Selecting a crystal from crystals of space group Cmcm by its formation energy

The task is to find, among 11 crystals of space group Cmcm, a crystal with a formation energy of -3.34 eV/atom to within 0.10 eV/atom. Each candidate is calculated in turn with PBE+U in VASP 6.6.1.

The candidates and their known mean atomic mass are listed below.

| candidate | mean atomic mass (u) |
|---|---|
| KZrCoF7 | 32 |
| MnCrNiO4 | 33 |
| EuBiClO2 | 86 |
| SrNdCoO4 | 51 |
| Gd3Mn2Ge3 | 100 |
| CrAg6O5 | 65 |
| KZrMnF7 | 32 |
| Eu3ZnCo3 | 100 |
| GdGa4Co | 83 |
| EuAl4Cu | 54 |
| SrCaV2O6 | 33 |

Earlier results for crystals of space group Cmcm show that those with a higher mean atomic mass mostly have a higher formation energy, and this guided the choice of candidates.

1. Starting with Eu3ZnCo3, the calculated formation energy is 0.06 eV/atom.
2. The value exceeds the target, so the next candidate has a lower mean atomic mass. This is KZrCoF7, with 32 u, and it gives -3.40 eV/atom.

Since this result lies within the tolerance, the crystal is the one sought, and no further candidates were needed.